## Which pressure gives Sb (Pm-3m) the right lattice parameter a

The question here is at which pressure the lattice parameter a of Sb (Pm-3m) reaches 3.0326 Å, within 0.0040 Å. We'll answer it with LDA calculations in CP2K. Keep in mind that the choices are 0, 1.5, 3, 4.5 and 6 GPa. We can't do a run at any other setting.

Our first run is at 0 GPa, and it comes out at 3.0552 Å. We know that pressure usually shortens the lattice parameters. With the current value too high, the sensible next step is 3 GPa, and that gives 3.0073 Å. A straight line through the last two runs hits the target at about 1.4 GPa. The nearest setting we can use is 1.5 GPa, which gives 3.0302 Å. This is close enough to 3.0326 Å, within the tolerance, so the search is done after three runs.